At which pressure does the effective electron mass of AlSbO4 (P3_121) reach 0.484 mₑ, within 0.005 mₑ? Calculations with PBE in VASP answer this. Only the settings 0, 1.5, 3 and 6 GPa are available for a run, and the search stays within them.

A first run at 0 GPa returns 0.513 mₑ. The search starts at the end of the available range, but the value there is too high. As a result, every remaining candidate lies on one side, and 1.5 GPa comes next. It yields 0.482 mₑ. This lies within the tolerance, so the search stops after two runs. If we interpolate between the runs, we expect exactly 0.484 mₑ at about 1.40 GPa.